Which of 10 crystals of three elements has a volume per atom of 25.5 Å³, within 0.5 Å³? The volume per atom is calculated with PBE in VASP 6.6.1, one candidate at a time. Below, the known mean atomic mass is given for each candidate.

\begin{tabular}{lrr}
\hline
candidate & structure & mean atomic mass (u) \\
\hline
Y3AlN4 & P4/mmm & 43.7 \\
Y5AlN6 & P4/mmm & 46.3 \\
AlB5Sb6 & P-4m2 & 67.6 \\
Zn3BeSe4 & I-42m & 65.1 \\
Mn3GeO4 & P-43m & 37.7 \\
Ti2TeS & P6\_3/mmc & 63.8 \\
In2PtSe5 & Cmcm & 102.4 \\
Ti2InC6 & Fm-3m & 31.4 \\
MgSn6N & P312 & 93.8 \\
GaAsSe3 & R3m & 76.3 \\
\hline
\end{tabular}

The choice is guided by earlier results for crystals of three elements: those with a higher mean atomic mass mostly have a larger volume per atom. The first candidate is AlB5Sb6, with a volume per atom of 20.2 Å³. Too low. Next comes MgSn6N, whose mean atomic mass is higher at 93.8 u, and it gives 25.6 Å³. That value lies within the tolerance, and the search among crystals ends here after two runs.